Here is a search problem. Which of these 16 crystals that contain tin has a shear modulus of 84.8 GPa to within 4.0 GPa? We answer it with UPET at the PET-OMat-S level, one candidate after another. Here is the volume per atom of each candidate, taken from earlier calculations.

```
candidate,volume per atom (Å³)
SnPb2SeS2 (I4/mmm),27.32
Hf5SnN8 (F-43m),13.36
Ca2Sn (antifluorite),36.13
CoAuSn2 (P3m1),20.09
La2ZnAg2Sn (Pc),25.40
Si3SnO8 (Immm),9.17
TaV2Mn3Sn2 (Amm2),15.56
PtSn3Se2S6 (R-3m),24.60
CuAg3Pd2Sn2 (Amm2),17.48
LuW6Sn6 (P6/mmm),19.90
Ge3Sn3N8 (R3),13.58
GeSn2N4 (R3m),12.53
SrSi2Sn2 (P-3m1),27.11
HfGe2Sn (P-4m2),29.72
CdSnPbCl6 (P312),29.63
Na2SnPb (P6_3/mmc),31.07
```

To choose the next candidate, we use a trend from earlier results for crystals that contain tin: where the volume per atom is larger, the shear modulus is mostly lower. First up is Si3SnO8, with a result of 138.5 GPa. Too high a result points to a larger volume per atom, and CoAuSn2, at 20.09 Å³, is calculated next, yielding 31.6 GPa. The last two results define a straight line that meets the target at a volume per atom of around 14.66 Å³. The nearest remaining crystal is TaV2Mn3Sn2 (15.56 Å³), which gives 56.0 GPa. Using a linear estimate through the last two points, we aim for a volume per atom of about 10.21 Å³. That leads us to GeSn2N4, with 12.53 Å³, and the result is 107.1 GPa. A straight line through the last two results puts the target at a volume per atom of about 13.85 Å³. Of the remaining candidates, Ge3Sn3N8 comes nearest (13.58 Å³), and it gives 56.6 GPa. Since the result is too low, Hf5SnN8 comes next. Its volume per atom of 13.36 Å³ is smaller. The calculation gives 85.6 GPa. The result is close enough, so the search can stop here with this crystal.